Among 10 crystals of space group Cmmm, the search looks for one with a density of states near the Fermi level of 0.5 states/eV per atom, within 0.1 states/eV per atom. Each candidate is calculated separately with LDA in Elk. These calculations start from structures relaxed with another method, PBEsol. The table below gives the known mean atomic mass for every candidate.

| candidate | mean atomic mass (u) |
|---|---|
| AgMo | 102 |
| AuPt3 | 196 |
| AlWS4 | 57 |
| CuPt3 | 162 |
| Al2NiRu | 53 |
| ZnPd3 | 96 |
| PdPt3 | 173 |
| TaNbO4 | 56 |
| Cr3Ge | 57 |
| AuPd3 | 129 |

In crystals of space group Cmmm, the density of states near the Fermi level is mostly higher when the mean atomic mass is higher, as earlier results show. The search uses this trend to pick candidates. The first run, for Cr3Ge, yields a density of states near the Fermi level of 0.9 states/eV per atom. With the value too high, Al2NiRu follows, with a lower mean atomic mass of 53 u. It yields 0.2 states/eV per atom. To raise the result, the search moves to a higher mean atomic mass, choosing TaNbO4 (56 u). Its result is 0.5 states/eV per atom. That is within the tolerance, which ends the search with this crystal.